## Screening films that contain strontium for a target ionisation energy

Which of 12 films that contain strontium has an ionisation energy of 6.438 eV, within 0.100 eV, is determined by calculating the ionisation energy of one candidate at a time with PBE in VASP.

Earlier calculations give the following values of band gap for the candidates.

```
candidate        crystal structure    film  band gap (eV)
SrPbTe2(11-20)                R-3m   7.1 Å            0.6
SrIn2As2(11-20)           P6_3/mmc   4.3 Å            0.6
SrSnSe2(11-20)                R-3m   8.8 Å            1.6
SrZrO3(100)                   Pnma  11.8 Å            3.6
BaSrCl2F2(110)                Imma   8.6 Å            5.1
Sr4Sb2O(100)                I4/mmm   5.0 Å            0.8
Sr2H3I(11-20)                P-3m1   6.4 Å            2.7
Sr2MgWO6(100)                 I4/m   8.4 Å            1.9
SrCa2BiP(110)               P4/mmm   6.1 Å            0.5
SrPbF4(11-20)                 R-3m   4.2 Å            5.2
Sr2SO(11-20)                  R-3m   7.9 Å            2.2
SrI2(001)                     Pnma   4.3 Å            3.5
```

The selection relies on a trend seen in earlier results for films that contain strontium: a larger band gap mostly accompanies a higher ionisation energy. The first calculation, for Sr2H3I(11-20), gives 3.944 eV. As the result lies below the target, SrPbF4(11-20) is chosen next for its larger band gap of 5.2 eV. It yields 6.735 eV. A straight line through the last two results places the target at a band gap of about 4.9 eV. Of the remaining candidates, BaSrCl2F2(110) comes closest, at 5.1 eV, and gives 6.473 eV. The value is within the tolerance of the target, so this is the crystal that was looked for, and three runs were needed.